The goal is a crystal with a volume per atom of 22.745 Å³, within 1.000 Å³, from among 9 crystals that contain potassium. Each candidate is computed separately using PBEsol in Quantum ESPRESSO.

The table gives the known mean atomic mass for every candidate.

| candidate | structure | mean atomic mass (u) |
|---|---|---|
| K2Hg3Ge2S8 | C2 | 72.1 |
| CsKICl | P4/mmm | 83.6 |
| KBe2BO3F2 | R32 | 17.1 |
| K5AuI2O2 | Pbam | 67.8 |
| KAl2TlCl8 | Cmmm | 48.4 |
| KZn2BCl2O3 | R32 | 33.3 |
| KTiSeO | Pmm2 | 45.5 |
| RbKTe | half-Heusler | 84.1 |
| K2Li2SeS | Imma | 33.9 |

Earlier results for crystals that contain potassium show that those with a higher mean atomic mass mostly have a larger volume per atom. This guides the choice. K5AuI2O2 is calculated first and gives a volume per atom of 27.000 Å³. Since the value is too high, the search moves to a lower mean atomic mass. KAl2TlCl8, with 48.4 u, gives 25.461 Å³. This is too high, so a crystal with a lower mean atomic mass is next: KTiSeO, with 45.5 u. It gives 23.066 Å³. The result matches the target of 22.745 Å³ within the tolerance. This crystal is the one looked for.